At which strain along [110] under uniaxial stress does the volume per atom of WSi2 (I4/mmm) reach 13.272 Å³, within 0.020 Å³? This is answered with PET-OMAD-S calculations in UPET. The accessible settings are limited to -2.4, -1.2, 0, +1.2 and +2.4 %, and no intermediate values can be run.

A first run at 0 % yields 13.378 Å³. So far the result is too high, and stretching a crystal usually gives it more volume. This points to -1.2 % as the next setting, which yields 13.264 Å³. That result lies within the tolerance, so the search stops here after two runs. An interpolation between the runs places exactly 13.272 Å³ at about -1.12 %.